The task is to find the strain along [001] under uniaxial stress at which Hf3TiN2 (Amm2) has a mean nearest-neighbour distance of 2.148 Å, within 0.002 Å. The calculations are carried out with PBEsol in VASP 6.6.1. The runs are restricted to -1.2, 0, +1.2 and +2.4 %, and no other settings can be used.

We start at −1.2 %, which gives 2.136 Å.

At this stage the value is too low. We know that stretching a crystal usually moves its atoms apart, so we move to 0 % and obtain 2.149 Å.

This result is close enough to the target, so no further runs are needed.